This section searches 12 crystals of 5 elements for a band gap of 3.4 eV, with a tolerance of 0.1 eV. The calculations use mBJ in VASP and proceed candidate by candidate. Before these calculations, the structures were relaxed with PBEsol. For each candidate, the mean atomic mass is known in advance, as listed below.

| candidate | structure | mean atomic mass (u) |
|---|---|---|
| NaLiTaNbO6 | C2 | 39.98 |
| HfSiGeSnO8 | Pmmm | 43.83 |
| Li4Ti2SiGeO10 | P-4m2 | 21.34 |
| TiZnCdSnO6 | R3 | 44.04 |
| CsRbSn2Pb2O7 | P3 | 75.55 |
| MgZn2CdSn2O8 | C2/m | 45.21 |
| ZrHfTiPb3O9 | P3m1 | 72.21 |
| In6BiSbAs2P2 | C2 | 102.62 |
| HfSi2Ge2Sn3O16 | C2 | 41.33 |
| GaInP2N4O2 | P1 | 33.45 |
| ZnHgSiSe2S2 | P-4 | 73.73 |
| Mg2Zn2SiSnO8 | Imm2 | 32.44 |

Among crystals of 5 elements, a higher mean atomic mass has in earlier results mostly gone together with a smaller band gap. The search draws on this tendency.

We begin with NaLiTaNbO6, which gives 4.8 eV.

Too high a result points to a crystal with a higher mean atomic mass. The choice is ZrHfTiPb3O9, with 72.21 u. It yields 3.4 eV.

The result falls within the tolerance around the target. This crystal is therefore the one looked for, found after two runs.